**Selecting from films that contain cadmium by electron affinity**

Which of 11 films that contain cadmium has an electron affinity of 3.14 eV, to within 0.06 eV? Each candidate is calculated in turn with PBE in SIESTA. Structural relaxation was carried out separately, with PBEsol, before these values were calculated.

Earlier calculations give the following band gap for the candidates:

```json
[
  {"candidate": "ZnCd2S3(100)", "crystal structure": "C2", "film": "12.0 Å", "band gap (eV)": 2.028},
  {"candidate": "MgCd3Te2S2(11-20)", "crystal structure": "R3m", "film": "8.7 Å", "band gap (eV)": 1.762},
  {"candidate": "Mg2ZnCdO4(110)", "crystal structure": "P4mm", "film": "11.0 Å", "band gap (eV)": 1.175},
  {"candidate": "La2CdSnO6(001)", "crystal structure": "P2_1/c", "film": "6.0 Å", "band gap (eV)": 2.245},
  {"candidate": "CdCu2GeSe4(100)", "crystal structure": "I-42m", "film": "11.5 Å", "band gap (eV)": 0.732},
  {"candidate": "Cd2Pb3Te4Se(11-20)", "crystal structure": "R-3m", "film": "8.8 Å", "band gap (eV)": 0.762},
  {"candidate": "CdHg2Te3(11-20)", "crystal structure": "P3m1", "film": "4.6 Å", "band gap (eV)": 1.860},
  {"candidate": "Ca3CdO4(110)", "crystal structure": "P4/mmm", "film": "7.1 Å", "band gap (eV)": 2.046},
  {"candidate": "Zn3CdO4(010)", "crystal structure": "Cm", "film": "5.0 Å", "band gap (eV)": 1.500},
  {"candidate": "TiCdCu2S4(100)", "crystal structure": "I-42m", "film": "5.4 Å", "band gap (eV)": 1.382},
  {"candidate": "CdSnO3(11-20)", "crystal structure": "R-3", "film": "5.5 Å", "band gap (eV)": 1.408}
]
```

In earlier results for films that contain cadmium, those with a larger band gap have mostly had a smaller electron affinity. This trend, which holds for films that contain cadmium, is used to guide the choice.

The search starts with ZnCd2S3(100), which gives 4.00 eV. The value is above the target. The next candidate has a larger band gap: La2CdSnO6(001), at 2.245 eV, which gives 3.13 eV. This is the crystal that matches 3.14 eV, so the search finishes here.